Calculations with r2SCAN+D3(BJ)-ATM in the unnamed plane-wave code, one candidate at a time, look for a band gap of 4.942 eV within 0.200 eV among 12 crystals of space group P2_1/m. The volume per atom of the candidates, from earlier calculations:

<table>
<tr><th>candidate</th><th>volume per atom (Å³)</th></tr>
<tr><td>SnH9C3I</td><td>13.7</td></tr>
<tr><td>TaNbO5</td><td>13.8</td></tr>
<tr><td>SnH9C3Cl</td><td>11.7</td></tr>
<tr><td>BiSbS3</td><td>26.0</td></tr>
<tr><td>As2SeSBr2</td><td>25.2</td></tr>
<tr><td>CdBiClO2</td><td>18.7</td></tr>
<tr><td>CdBiBrO2</td><td>19.9</td></tr>
<tr><td>La2Si2O7</td><td>14.7</td></tr>
<tr><td>SiH9C3Cl</td><td>11.0</td></tr>
<tr><td>SnH9C3Br</td><td>12.3</td></tr>
<tr><td>Nb2Se3</td><td>20.3</td></tr>
<tr><td>ZrS3</td><td>21.0</td></tr>
</table>

Previous results for crystals of space group P2_1/m mostly pair a larger volume per atom with a smaller band gap, and candidates are chosen accordingly.

The first candidate, SnH9C3I, gives 4.336 eV. Since the result falls short, the next pick has a smaller volume per atom: SnH9C3Br at 12.3 Å³, yielding 4.884 eV. Match found after two runs: this crystal meets 4.942 eV within tolerance.